We want the volume per atom of Sc2Se3 (Pnma) to come to 21.9 Å³, give or take 0.1 Å³, and we look for the biaxial strain in the (100) plane that does this. Each run is an r2SCAN calculation in VASP 6.6.1. Only -2, -1, 0, +1 and +2 % can be chosen as settings for a run.

At 0 %, the starting point, the result is 21.3 Å³. At this point the value is too low. Recall that stretching a crystal usually gives it more volume. Following this, we move to +1 %, which gives 21.6 Å³. Drawing a straight line through the last two points, we expect the target at about +2.0 %. At +2 %, the nearest setting we can use, the result is 21.9 Å³. At +2 % we get 21.9 Å³, which meets the target of 21.9 Å³. The search took three runs.